The density across crystals that contain tin and how to locate a target value

The task is to find, among 16 crystals that contain tin, one whose density is 9.1 g/cm³ to within 0.2 g/cm³. Each candidate is calculated in turn with PET-OMat-S in UPET 0.3.1. Here are the candidates together with their known mean atomic mass.

```
candidate    structure  mean atomic mass (u)
NbFeSn2O6         Pmm2                 48.22
LaZn2SnAs       P4/nmm                 92.66
Sn2CO6            C222                 38.38
Si3SnC4           P3m1                 31.38
Si3Sn3N8            Pm                 39.46
Sn3TeSeS          P3m1                 99.13
BaSc2SnO6          R32                 44.19
BaGa2SnO6          R32                 49.15
GeSnAsP             Cm                 74.31
Fe6Si2GeSn3      P-6m2                 68.33
CoAgPdSn            Pm                 97.98
Au7Pd2Sn3         P3m1                162.31
Ge12SnC3            Pm                 64.14
VSnBC             P3m1                 48.12
Co2NiCuSn2        Immm                 79.59
Zr3Hf3AlSn          R3                119.35
```

Earlier results for crystals that contain tin suggest a trend: a higher mean atomic mass usually comes with a higher density. The choice of candidates follows this trend.

Our first calculation is for GeSnAsP, with a result of 5.6 g/cm³.

Since we are below the target, we move to a higher mean atomic mass. The candidate is Sn3TeSeS (99.13 u), and it gives 5.8 g/cm³.

That is too low, so we turn to a crystal with a higher mean atomic mass: Au7Pd2Sn3, with 162.31 u. It gives 14.2 g/cm³.

A straight line through the last two results puts the target at a mean atomic mass of about 123.95 u. Of the candidates left, Zr3Hf3AlSn comes nearest, with 119.35 u, and it gives 9.2 g/cm³.

That is within the tolerance, so this crystal is the one we wanted.